### Finding a crystal with a chosen minimum direct gap among crystals that contain silicon

This search looks among 16 crystals that contain silicon for one whose minimum direct gap is 1.0 eV within 0.2 eV, calculating candidates one by one with PBEsol in SIESTA.

Earlier calculations provide the formation energy for every candidate, as summarised below.

| candidate | structure | formation energy (eV/atom) |
|---|---|---|
| La2SiGeO7 | Cm | -2.952 |
| SiC3 | P-4m2 | 0.401 |
| SiC2N4 | I-42d | -0.121 |
| Zr2HfSiO8 | Amm2 | -3.201 |
| La2CdSiO6 | R-3 | -2.907 |
| Si5Sn | C2/m | 0.073 |
| HfPtSi | half-Heusler | -1.033 |
| Zr3Si2O10 | C2/m | -3.068 |
| Cs2SiF6 | Fm-3m | -3.312 |
| Li4Hg2SiGeO8 | Pm | -1.864 |
| Si9Ge | R3m | 0.007 |
| Si3Pb3N8 | P-6 | -0.078 |
| GaCuSiSe4 | I-4 | -0.416 |
| SiGe2SnO8 | P2 | -1.876 |
| SiGeSnN4 | Cm | -0.368 |
| BaAlSiH | P3m1 | -0.552 |

For crystals that contain silicon, earlier results indicate that the minimum direct gap is mostly smaller where the formation energy is higher, and the search made use of this.

The search starts with Si3Pb3N8, for which the minimum direct gap is 0.2 eV. The result is below the target, so BaAlSiH, with a lower formation energy of -0.552 eV/atom, is calculated next and gives 1.2 eV. Since this result lies within the tolerance, the crystal is the one sought, and no further candidates were needed.